Selection of crystals that contain selenium by band gap

Which of 13 crystals that contain selenium has a band gap of 2.091 eV, within 0.100 eV? The band gap is calculated for one candidate at a time with GLLB-SC in GPAW 26.7.0. Structures were relaxed beforehand with PBEsol. The mean atomic mass of each candidate is already known and listed below.

| candidate | structure | mean atomic mass (u) |
|---|---|---|
| Mg5Te4Se | I-4 | 71 |
| Zn2CdSeS2 | I-4m2 | 64 |
| MgZnSeS | Pmm2 | 50 |
| ZrSe2 | P2_1/c | 83 |
| Zn2TeSe | P2 | 84 |
| CaSeO4 | I4_1/a | 31 |
| ZnPb5SeS5 | P2 | 112 |
| Zn2Cd2SeS3 | Cm | 66 |
| ZnGa2Se4 | I-42m | 74 |
| ZnCdSe2 | R3m | 84 |
| Zn4Be2TeSe3S2 | Cm | 59 |
| ZnSe | zinc blende | 72 |
| Cd6SeS5 | Cm | 76 |

Earlier data on crystals that contain selenium link the mean atomic mass to the band gap. A higher mean atomic mass there mostly means a smaller band gap. This directs the search.

Starting with Zn2Cd2SeS3 gives 2.297 eV. Too high. Mg5Te4Se is chosen next for its higher mean atomic mass of 71 u. The result is 4.490 eV. Mg5Te4Se did not behave as the rule of thumb expects. Its result went further from the target. So the mean atomic mass alone does not decide. We are above the target, so the next crystal should have a higher mean atomic mass. Zn2TeSe fits, with 84 u, and gives 0.970 eV. By a straight line through the last two results, the target lies at a mean atomic mass of about 80 u. Among those not yet calculated, ZrSe2 is closest, with 83 u. Its result is 0.831 eV. The run for ZrSe2 went the wrong way. The mean atomic mass evidently does not settle the outcome by itself. We need a higher value, so we choose ZnSe, with a lower mean atomic mass of 72 u. Its result is 2.363 eV. A linear estimate from the last two results gives a mean atomic mass of about 74 u. The closest remaining candidate is ZnGa2Se4, at 74 u. The result is 2.035 eV. This crystal is the one sought. The search ends.